## Selecting a crystal with a prescribed ionisation energy from films that contain oxygen

To find an ionisation energy of 8.4 eV within 0.2 eV among 14 films that contain oxygen, the candidates are calculated one by one with HSEsol in VASP. The geometries had been optimized with PBEsol prior to the calculations reported here.

For each candidate, the band gap is known from earlier calculations and is given below.

\begin{tabular}{lrrr}
\hline
candidate & crystal structure & film & band gap (eV) \\
\hline
LaNbSi2O8(100) & I-4m2 & 10.3 Å & 3.91 \\
HfTiO4(100) & C2 & 4.9 Å & 5.52 \\
SnSO(001) & P2\_13 & 11.5 Å & 1.95 \\
ScInCu2O4(010) & C2/m & 4.9 Å & 1.82 \\
BeO(001) & P4\_2/mnm & 4.0 Å & 6.36 \\
Sc2InCu3O6(11-20) & – & 10 Å, In at the surface & 2.03 \\
GaCuO2(11-20) & P6\_3/mmc & 7.4 Å & 2.12 \\
MgHfTiO5(100) & C2/m & 10.0 Å & 4.17 \\
BaZnSO(100) & Cmcm & 7.8 Å & 3.19 \\
YSc2Cu3O6(11-20) & – & 10 Å, Y at the surface & 2.89 \\
HfGeO4(001) & P2/c & 9.9 Å & 4.29 \\
TiGeO4(100) & Pmn2\_1 & 7.3 Å & 3.33 \\
Mg2Si2SeO5(100) & – & 12 Å, Se at the surface & 1.80 \\
Mg3ZnO4(11-20) & R-3m & 7.5 Å & 2.81 \\
\hline
\end{tabular}

Within films that contain oxygen, earlier results link a larger band gap to a higher ionisation energy in most cases. The candidates are chosen accordingly.

The first candidate is GaCuO2(11-20), with an ionisation energy of 5.7 eV.

This result is too low, so the next candidate has a larger band gap: MgHfTiO5(100), with 4.17 eV. It gives 8.5 eV.

This crystal fulfils the condition, which concludes the search.